At which pressure does the mean nearest-neighbour distance of Na3InF6 (Fm-3m) equal 2.1095 Å, within 0.0070 Å? Calculations with PBEsol in Quantum ESPRESSO 7.5 settle it. Settings are fixed in advance. They are 0, 5, 10 and 20 GPa, and runs are possible at these only.

At 0 GPa, the first calculation gives 2.2538 Å. So far the result is too high. Since pressure usually brings the atoms closer together, the search moves to 10 GPa. That run gives 2.1715 Å.

A linear estimate from the last two runs points to about 17.5 GPa. The closest setting that can be used is 20 GPa. The result there is 2.1086 Å. This lies within the tolerance. The search took three runs.